**Which of the crystals of three elements reaches the wanted longitudinal speed of sound**

The question here is which of 12 crystals of three elements has a longitudinal speed of sound of 10.09 km/s, within 0.10 km/s. The longitudinal speed of sound was calculated with PET-MAD-S 1.6 in UPET 0.3.1, for one candidate at a time.

From earlier calculations, the volume per atom of each candidate is known. We list these values here.

```
candidate  structure  volume per atom (Å³)
ZrPdSi2       Pmc2_1                  16.4
Al4SbAs3       P-43m                  24.5
Sc2AlN3         Immm                  10.3
Na3AgF4        Pm-3m                  13.3
Ta4NbC5        P-6m2                  11.6
Pb2SeS         Fd-3m                  28.1
Al2CuAu         P3m1                  15.2
LiSbSe2         R-3m                  23.2
In3As2P       Cmc2_1                  27.5
Al2GaP3         Imm2                  20.4
Ge6TeSe5        C2/m                  23.7
Lu4Sb3P        Pm-3m                  25.8
```

In earlier results for crystals of three elements, the volume per atom and the longitudinal speed of sound mostly move in opposite directions, so that a larger volume per atom goes with a lower longitudinal speed of sound. We use this to pick candidates.

For the first candidate, Ta4NbC5, the calculation yields a longitudinal speed of sound of 5.33 km/s.

Too low a value calls for a smaller volume per atom. The next candidate is Sc2AlN3, at 10.3 Å³, and it gives 10.13 km/s.

The search is complete: this is the crystal being looked for.